# Finding the biaxial strain in the (0001) plane at which AlGaIn5N7 (R3m) reaches a wanted volume per atom

Using MACE with MACE-MPA-0, we search for the biaxial strain in the (0001) plane at which the volume per atom of AlGaIn5N7 (R3m) equals 14.2 Å³, allowing 0.1 Å³. Runs can be performed at -2.4, -1.2, 0, +1.2 and +2.4 %, but not at any intermediate setting.

A first run at 0 % gives 14.7 Å³.
The result so far is too high. Since stretching a crystal usually gives it more volume, we move to -1.2 %, which gives 14.4 Å³.
By a linear estimate the target lies near -2.0 %. The nearest setting we can use is -2.4 %, which gives 14.2 Å³.
This lies within the tolerance, which completes the search.